We seek the biaxial strain in the (001) plane that brings the minimum direct gap of YScAlN3 (Imm2) to 1.806 eV. The tolerance is 0.020 eV. Calculations use r2SCAN in VASP 6.6.1. Calculations are available only at 0, +1.2, +2.4 and +3.6 %.

We start at +1.2 %. This gives 1.666 eV. This is too low. One run does not show which way to go. A second run at +2.4 % gives 1.765 eV. The last step went the right way but not far enough. The next run, at +3.6 %, gives 1.850 eV. Results for +2.4 % and +3.6 % enclose the target of 1.806 eV. These settings are neighbours, and both miss the tolerance. The best result is 1.765 eV, for +2.4 %. Interpolating linearly gives an estimate of about +3.0 %.

The runs are summarized below in the order performed.

```
strain (%)  minimum direct gap (eV)
1.2                           1.666
2.4                           1.765
3.6                           1.850
```